### Selecting from crystals of space group R-3m that contain nitrogen on the basis of maximum zone-centre phonon frequency without LO shift

Which of 10 crystals of space group R-3m that contain nitrogen has a maximum zone-centre phonon frequency without LO shift of 597 cm⁻¹, within 10 cm⁻¹? To answer this, the maximum zone-centre phonon frequency without LO shift is calculated candidate by candidate at the PET-OMAD-S level using UPET.

For each candidate, the mean nearest-neighbour distance is already available from earlier calculations and is reported below.

```
candidate  mean nearest-neighbour distance (Å)
Al2PN                                     2.22
Hf3Ge3N8                                  1.97
Hf3NbN4                                   2.23
Hf3Sn3N8                                  2.11
YSc4N5                                    2.26
Zr5CN4                                    2.28
YHfN2                                     2.29
Hf3Si3N8                                  1.89
Zr4NbN5                                   2.25
VMoN2                                     2.07
```

Among crystals of space group R-3m that contain nitrogen, previous calculations show that a larger mean nearest-neighbour distance generally accompanies a lower maximum zone-centre phonon frequency without LO shift. The selection is informed by this correlation.

The initial calculation, for YSc4N5, returns a maximum zone-centre phonon frequency without LO shift of 643 cm⁻¹. With the value too high, a larger mean nearest-neighbour distance is sought, and YHfN2 (2.29 Å) is selected. It returns 558 cm⁻¹. A linear estimate based on the two latest results gives a mean nearest-neighbour distance of about 2.28 Å. The closest remaining crystal, Zr5CN4 (2.28 Å), yields 598 cm⁻¹. This crystal therefore meets the criterion of 597 cm⁻¹, and the search concludes after three runs.